## Screening crystals of space group C2/m by band gap

We have 13 crystals of space group C2/m and want the one whose band gap is 0.541 eV, give or take 0.100 eV. Using HSE06 in VASP 6.6.1, we compute the band gap candidate by candidate. From earlier calculations we already know the volume per atom of each candidate:

| candidate | volume per atom (Å³) |
|---|---|
| Nb2O5 | 13.8 |
| ZnPb4Te5 | 32.7 |
| V2Zn2O7 | 12.6 |
| Ca2YRuO6 | 12.8 |
| Y2AlCu3O6 | 13.4 |
| Ca2LaRuO6 | 13.8 |
| SrBiO3 | 15.5 |
| SnPb5S6 | 26.2 |
| YAl2Cu3O6 | 11.6 |
| Ca2ScRuO6 | 11.9 |
| SnPb5Se6 | 29.0 |
| Sc2Ge2O7 | 12.5 |
| ZrHf2TiO8 | 11.9 |

We can use a trend from earlier results. For crystals of space group C2/m, the band gap is mostly smaller where the volume per atom is larger.

First up is Nb2O5, with a band gap of 3.804 eV.

That is too high, so next we take a crystal with a larger volume per atom: SnPb5S6, whose volume per atom is 26.2 Å³. It gives 0.622 eV.

Close enough to 0.541 eV. This crystal is the one we were after.